**Finding the pressure that sets the volume per atom of Nb2MoO8 (Cmm2)**

Which pressure brings the volume per atom of Nb2MoO8 (Cmm2) to 13.70 Å³ within 0.04 Å³? Runs with MS-PBEl in VASP 6.6.1 answer this. Calculations exist for 0, 2.5, 5 and 7.5 GPa and for no other settings.

A first calculation at 0 GPa returns 14.33 Å³. The current value is too high, and pressure lowers the volume per atom. We therefore try 2.5 GPa and get 14.06 Å³. A straight line through the last two points gives about 5.8 GPa. The nearest available setting is 5 GPa. It yields 13.82 Å³. That is closer, but not there yet. Going further, to 7.5 GPa, gives 13.63 Å³. Between 5 GPa and 7.5 GPa there is no further setting to try. Their results enclose the target of 13.70 Å³, yet neither meets the tolerance. The best is 7.5 GPa, at 13.63 Å³. A linear estimate puts the target at about 6.6 GPa.